This section determines the share of Te replaced by Se for which the lattice parameter c of MgZnCd2Te4 (I-4) is 12.078 Å within 0.040 Å. All runs use PBEsol in the unnamed code. Runs are available at 0, 25, 50, 75 and 100 % and at no intermediate or further settings.

A first run at 25 % results in 12.506 Å. The result is too high. A second run at 0 % is needed to see the direction of the change and gives 12.749 Å. A straight line through the last two runs reaches the target at about 69 %. The nearest available setting is 75 %, which gives 12.054 Å. This is within the tolerance, so the search ends after three runs.